### Target density of states near the Fermi level of SmO (rock salt): scan over pressure

This search looked for the pressure at which SmO (rock salt) had a density of states near the Fermi level of 3.61 states/eV per atom, within 0.01 states/eV per atom. All runs used PBEsol in FLEUR. The geometries came from an earlier relaxation with PBE. Runs were limited to 0, 3, 6 and 12 GPa, and the answer was sought among these settings only.

The search began with a run at 0 GPa and a result of 3.68 states/eV per atom. The first result, obtained at the end of the available range, was too high. Only one direction was left to search, and 6 GPa was tried next. It gave 3.56 states/eV per atom.

The last two runs, joined by a straight line, pointed to about 3.5 GPa. The next run was therefore made at 3 GPa, the nearest available setting, and gave 3.61 states/eV per atom. With this result inside the tolerance, the search was complete after three runs.

The following table records every run, in the sequence in which it was done.

| pressure (GPa) | DOS within 0.2 eV of the Fermi level (states/eV per atom) |
|---|---|
| 0 | 3.68 |
| 6 | 3.56 |
| 3 | 3.61 |